The task is to find which of 13 crystals that contain cadmium has a mean nearest-neighbour distance of 2.580 Å, give or take 0.040 Å. Each candidate is calculated in turn with r2SCAN, using the unnamed plane-wave code. Each candidate comes with a known mean atomic mass, as listed here.

| candidate | mean atomic mass (u) |
|---|---|
| Cd3PbSe4 (Pm-3m) | 107.5 |
| CdTiO3 (R-3) | 41.7 |
| Mg2Zn3CdO6 (P31m) | 37.8 |
| SrCdSn2P4 (I-4) | 70.2 |
| Cd2PbSe2S (I-4m2) | 103.7 |
| BaNa4SrCd2Sb4 (Pm) | 85.7 |
| Cd3HgSe4 (R-3m) | 106.7 |
| Cd2Hg2Te3Se (P3m1) | 136.0 |
| ZnCdSiS4 (Imma) | 47.7 |
| Cd5TeSe3S (Imm2) | 95.9 |
| CdF2 (P4_2/mnm) | 50.1 |
| Cd2TeS (P3m1) | 96.1 |
| Sr2CdWO6 (Pmmn) | 56.7 |

Among crystals that contain cadmium, a higher mean atomic mass has mostly gone together with a larger mean nearest-neighbour distance in earlier results, and the search makes use of this. We start with Mg2Zn3CdO6. Its mean nearest-neighbour distance is 1.979 Å. Too low, so we move to a higher mean atomic mass. The choice is BaNa4SrCd2Sb4, whose mean atomic mass is 85.7 u, and its result is 3.119 Å. A linear estimate from the two latest results suggests a mean atomic mass of roughly 63.1 u. Among those not yet tried, Sr2CdWO6 is nearest, with 56.7 u. Its result is 2.088 Å. A straight line through the last two results puts the target at a mean atomic mass of about 70.5 u. Of the candidates left, SrCdSn2P4 comes nearest (70.2 u), and it gives 2.579 Å. The value now falls within the accepted range around the target, so this is the crystal the search was after.